Using VASP at the PBE level, we search for the strain along [010] under uniaxial stress at which AlGa5N6 (Cm) attains a mean nearest-neighbour distance of 1.941 Å, to within 0.001 Å. Runs are available exclusively at -3.6, -2.4, -1.2 and 0 %, and no intermediate settings were examined.

The search begins at -3.6 %, where the value is 1.931 Å. The present value is too low. Because stretching a crystal usually moves its atoms apart, the appropriate next setting is -2.4 %, and this yields 1.936 Å. A straight line through the last two runs reaches the target at approximately -1.2 %. The nearest available setting, -1.2 %, gives 1.941 Å. Agreement with 1.941 Å is thus achieved within the tolerance, concluding the search after three runs.

All calculations are summarised in the following table, in chronological order.

```
strain (%),mean nearest-neighbour distance (Å)
-3.6,1.931
-2.4,1.936
-1.2,1.941
```